Share of Te replaced by Se and the mean nearest-neighbour distance of PbTe (Cmcm)

At which share of Te replaced by Se does the mean nearest-neighbour distance of PbTe (Cmcm) reach 3.16 Å, within 0.01 Å? Calculations with PET-OMAD-S in UPET 0.3.1 answer this. The calculations can be done at 0, 12.5, 50, 75 and 100 % only.

First, a run at 75 %. It gives 3.09 Å. This is too low. One run does not show which way to go. So a second run is made at 12.5 %. It gives 3.18 Å. The target falls between the values at 12.5 % and 75 %. A run at 50 %, in between, gives 3.16 Å. The result lies within the tolerance. No further runs are needed.